# Finding the strain along [11-20] under uniaxial stress at which GaInSe2 (P3m1) reaches a target volume per atom

For GaInSe2 (P3m1), the strain along [11-20] under uniaxial stress giving a volume per atom of 27.461 Å³ within 0.040 Å³ is located with rev-vdW-DF2 calculations in VASP 6.6.1. Calculations are available only at -3, -1.5, 0, +1.5 and +3 %.

The calculation at 0 % comes first and gives 27.267 Å³. As stretching a crystal usually gives it more volume and the result so far is too low, the search moves to +1.5 %, giving 27.462 Å³. The result matches the target of 27.461 Å³ within tolerance, and no further runs are needed.